For 11 crystals that contain platinum, r2SCAN calculations in VASP determine the density one crystal at a time until one matches 11.4 g/cm³ within 0.3 g/cm³.

We already know the mean atomic mass of every candidate, as the following table shows.

| candidate | structure | mean atomic mass (u) |
|---|---|---|
| HfPt | Cmcm | 186.8 |
| PtIrSi | half-Heusler | 138.5 |
| ZnPt | R-3m | 130.2 |
| Sr2Pd3Pt | R-3m | 114.9 |
| Pd6Pt2SiGe7 | Cm | 97.8 |
| TiPtSi2 | Pmn2_1 | 74.8 |
| CsKPtC2 | P2/m | 78.2 |
| Zr5Hf5Pt6 | Amm2 | 157.4 |
| BaPt4O8 | R-3m | 80.4 |
| Al3Pt | P4/mmm | 69.0 |
| Nb3Pt | Pm-3n | 118.4 |

Earlier results for crystals that contain platinum show that those with a higher mean atomic mass mostly have a higher density. This guides the choice among the candidates.

Pd6Pt2SiGe7 comes first and gives a density of 10.1 g/cm³.

Too low, so we choose Sr2Pd3Pt, whose mean atomic mass is higher at 114.9 u. Its result is 9.5 g/cm³.

Contrary to the rule of thumb, Sr2Pd3Pt moves the result away from the target, so the mean atomic mass does not tell the whole story. Since the value is too low, we move to a higher mean atomic mass and calculate PtIrSi (138.5 u), which yields 15.4 g/cm³.

A linear estimate through the last two results gives a mean atomic mass of about 122.5 u for the target. Nb3Pt, at 118.4 u, comes closest among those left and yields 11.4 g/cm³.

That matches the target of 11.4 g/cm³ within the tolerance, and the search ends after four runs.